For Al3GaInP5 (Imm2), the biaxial strain in the (010) plane is sought at which the strain normal to the plane equals 1.8 % to within 0.2 %. The runs use GFN1-xTB in tblite. Calculations can be done at -2.4, -1.2, +1.2 and +2.4 % and at no other setting.

At -1.2 %, the first run gives 0.9 %. It is known that a crystal that is stretched in a plane usually gets thinner across it. With the current value too low, the search continues at -2.4 %, which yields 1.9 %. The result lies close enough to 1.8 %, so the search stops after two runs.